My question here is which of 10 crystals of space group Pm that contain selenium reaches a band gap of 0.4 eV, with a tolerance of 0.1 eV. I answered it by calculating candidates one after another with PBE+D3(BJ) in SIESTA. Earlier calculations provide the formation energy of every candidate, and I collect them here.

| candidate | formation energy (eV/atom) |
|---|---|
| AlInSeS | -0.66 |
| Mg2ZnHgTe3Se | -0.53 |
| Al3GaIn4Se4S4 | -0.65 |
| GaInSeS | -0.60 |
| Sn4Se3S5 | -0.50 |
| Mg2Zn2Te3Se | -0.56 |
| Ga4Te2SeS | -0.47 |
| AlGaIn2Se2S2 | -0.64 |
| AlGa3In4Se4S4 | -0.62 |
| InSb3Te3Se3 | -0.25 |

My choice is guided by earlier results for crystals of space group Pm that contain selenium, in which those with a higher formation energy mostly show a smaller band gap.

A first calculation, for Sn4Se3S5, gives 0.8 eV.

This is too high, so I turned to a crystal with a higher formation energy: Ga4Te2SeS, whose formation energy is -0.47 eV/atom. It gives 0.6 eV.

As the value is too high, I went on to InSb3Te3Se3, whose formation energy of -0.25 eV/atom is higher. The calculation gives 0.0 eV.

The search therefore ends without a match. Taken together with the rule I followed in choosing candidates, the results so far place the wanted crystal at a formation energy between -0.47 eV/atom and -0.25 eV/atom, yet none of the candidates I have not tried falls in that interval. The nearest result came from Ga4Te2SeS, at 0.6 eV.